Target: strain normal to the plane of SnSiO4 (P2_1/c) equal to 0.69 % (tolerance 0.20 %). Varied: biaxial strain in the (001) plane. Method: PBEsol, VASP 6.6.1. Runs exist for -2.4, -1.2, +1.2 and +2.4 % only. Other settings are not covered.

A first calculation at +2.4 % gives -1.43 %. The current value is too low. Since a crystal that is stretched in a plane usually gets thinner across it, the next setting is +1.2 %, which gives -0.74 %. The last two runs, joined by a straight line, give an estimate of -1.3 %. At -1.2 %, the nearest setting available, the result is 0.80 %. That lies within the tolerance, so no further runs are made.

The runs described above are listed below in the order in which they were made.

```
strain (%)  normal strain (%)
2.4                     -1.43
1.2                     -0.74
-1.2                     0.80
```